Finding the share of Sc replaced by Ga that gives Sc3AlO6 (R3) the wanted formation energy

Task: find the share of Sc replaced by Ga at which the formation energy of Sc3AlO6 (R3) reaches -2.3160 eV/atom, within 0.0600 eV/atom. Each trial is a MACE-MPA-0 calculation in MACE 0.3.16. Runs can only be set up at the following settings: 0, 33.3, 66.7 and 100 %.

We start at 66.7 % and obtain -2.6715 eV/atom. Next, to find out which way to move from a value that is too low, we run at 33.3 %: -3.0929 eV/atom. Next, a linear estimate from the last two runs gives about 95 %, so the run is made at 100 %. It gives -2.2820 eV/atom. The target of -2.3160 eV/atom is now met within the tolerance, and the search is complete.

For reference, here are the runs just described, listed in the order in which they were done.

```
share replaced (%)  formation energy (eV/atom)
66.7                                   -2.6715
33.3                                   -3.0929
100                                    -2.2820
```